Question: at which share of Se replaced by Te does the band gap of GaSe (single layer) reach 1.813 eV, within 0.030 eV? We answer it with calculations using r2SCAN in GPAW. Structure relaxation was done separately, with PBE. The available settings are 0, 33.3, 50, 83.3 and 100 %. There are no runs at any other setting.

First run, at 33.3 %: 2.160 eV.

Too high, and one run alone gives no direction. At 83.3 % the result is 1.825 eV. This lies within the tolerance of the target, and the search is done.